Matching a wanted electronic permittivity among crystals that contain scandium

Which of 14 crystals that contain scandium has an electronic permittivity of 5.932, within 0.200? We calculate the electronic permittivity of one candidate at a time with PBEsol in VASP 6.6.1. Each candidate's minimum direct gap comes from earlier calculations and appears in the table below.

| candidate | structure | minimum direct gap (eV) |
|---|---|---|
| YScH6O6 | P-6 | 4.030 |
| ScGaBi2O6 | R-3 | 2.727 |
| ScAlCu2O4 | C2/m | 2.053 |
| ScHO2 | Pmn2_1 | 4.469 |
| LuMgScO4 | I4mm | 3.055 |
| LuScO3 | P-3m1 | 4.044 |
| ScP | zinc blende | 1.506 |
| NaScO2 | I4_1/amd | 3.470 |
| ScAlO3 | R-3 | 4.596 |
| MgScGaO4 | Imma | 3.340 |
| YSc3O6 | R3 | 4.321 |
| Y2ScAlO6 | R-3 | 4.369 |
| Sc2Al2InN5 | C2/m | 1.937 |
| La2ScAlO6 | R-3 | 4.429 |

Earlier data on crystals that contain scandium suggest that the minimum direct gap and the electronic permittivity move apart: a larger minimum direct gap mostly comes with a lower electronic permittivity. The choice of candidates follows this.

1. We begin with NaScO2, which gives 4.218.
2. Since the value lies below the target, we choose ScAlCu2O4 for its smaller minimum direct gap, 2.053 eV. Its result is 5.977.

That matches the target of 5.932, and the search ends after two runs.